Question: which of 14 films that contain barium has a work function of 3.795 eV, within 0.050 eV? Work function was calculated one candidate at a time with PBE in VASP.

Each candidate already has a calculated mean nearest-neighbour distance from earlier work. These are the values:

| candidate | crystal structure | film | mean nearest-neighbour distance (Å) |
|---|---|---|---|
| BaCaSi4(11-20) | – | 8 Å, Ba at the surface | 2.626 |
| BaCuSbF(100) | P4/nmm | 4.5 Å | 2.567 |
| BaNiCuAs2(100) | I-4m2 | 6.3 Å | 2.547 |
| BaSb2(010) | C2/m | 7.7 Å | 3.132 |
| BaRu2As2(101) | I4/mmm | 11.9 Å | 2.618 |
| BaPtAs(001) | P2_13 | 6.8 Å | 2.694 |
| BaNi2As2(100) | I4/mmm | 8.3 Å | 2.529 |
| Ba2InBi(010) | Amm2 | 8.0 Å | 3.353 |
| Ba4BiSb(100) | I4mm | 5.3 Å | 3.500 |
| Ba2Sb(100) | I4/mmm | 7.9 Å | 3.560 |
| BaMn2P2(101) | I4/mmm | 10.9 Å | 2.451 |
| BaNa9(11-20) | P-6m2 | 3.9 Å | 3.485 |
| BaCr2As2(101) | I4/mmm | 3.9 Å | 2.610 |
| Ba4Al2SbAs(010) | – | 10 Å, As at the surface | 3.092 |

For films that contain barium, previous results show a trend: larger mean nearest-neighbour distance, mostly smaller work function. The choice of candidates follows it.

The first run, for BaNi2As2(100), gives 3.694 eV. Below target, so the next candidate has a smaller mean nearest-neighbour distance: BaMn2P2(101) at 2.451 Å. It gives 3.831 eV. That is close enough to 3.795 eV to be within the tolerance, so this crystal is the one sought.